### Reaching a target electron affinity for InBiSe3 (single layer) by varying the strain along the line at right angles to a shortest lattice vector under uniaxial stress

To find the strain along the line at right angles to a shortest lattice vector under uniaxial stress for which the electron affinity of InBiSe3 (single layer) equals 4.92 eV within 0.01 eV, we run a series of HSE06@PBE calculations in GPAW. The structures used here come from a prior relaxation with PBE. Runs are only possible at the following settings: 0, +1.2, +2.4 and +3.6 %.

We start at +2.4 %, which gives 4.88 eV. That falls short of the target, but with one point we cannot say which way to move. A run at +3.6 % gives 4.86 eV. A linear estimate from the last two results puts the target near 0.0 %. We therefore run at 0 %, the closest available setting, and obtain 4.95 eV. A linear estimate through the two most recent results points to about +1.2 %. At +1.2 %, the nearest setting available, we get 4.92 eV. The result falls within the tolerance, which completes the search in four runs.